Which of 9 films that contain beryllium has an electron affinity of 4.46 eV, to within 0.10 eV? We calculate the electron affinity for one candidate at a time, using PBE in GPAW. The crystal structures used here had been relaxed beforehand with another method, PBEsol. The table below lists, for each candidate, the band gap obtained in earlier calculations.

```
candidate        crystal structure                     film  band gap (eV)
BeTe(110)              zinc blende                   11.9 Å          1.652
Mg2BeSi3N6(110)                  –  10 Å, Be at the surface          2.804
BeGeAs2(11-20)                P3m1                    9.5 Å          0.486
BeSnP2(110)                  I-42d                    9.5 Å          0.462
Mg4Be2Ge3(111)                   –  11 Å, Be at the surface          0.218
ZnBeS2(11-20)                  R3m                    9.0 Å          2.693
MgBeO2(11-20)                 P3m1                   13.5 Å          3.442
BeCdSeS(11-20)                 R3m                    3.9 Å          2.823
BeO(11-20)                wurtzite                   10.8 Å          6.811
```

For films that contain beryllium, earlier results indicate that band gap and electron affinity mostly run against each other. A larger band gap tends to mean a smaller value of electron affinity, and we let this steer the search. For Mg2BeSi3N6(110), our first candidate, the result is 3.46 eV. That falls short, so we pick a candidate with a smaller band gap, namely BeTe(110) (1.652 eV), which yields 3.57 eV. The value lies below the target, so the next candidate should have a smaller band gap. We take BeGeAs2(11-20), with 0.486 eV, and obtain 4.47 eV. The result meets the condition, so this is the crystal sought, found after three runs.